Calculations with PBEsol, performed in VASP, were used to establish at which shear strain between [100] and [001] the mean nearest-neighbour distance of Hf2TiNb4N7 (Imm2) came to 2.1397 Å within a tolerance of 0.0010 Å. Runs were possible only at the following settings: 0, +1.12, +2.25 and +3.38 %.

At +1.12 %, the initial calculation yielded 2.1599 Å. The value was above the target. To establish the direction of change, a second run was made at 0 %, and it gave 2.1693 Å.

Drawing a straight line through the two most recent results gave an estimate of about +3.5 %. At +3.38 %, the nearest setting available, the value was 2.1400 Å. This met the target of 2.1397 Å within the tolerance, and no further runs were made.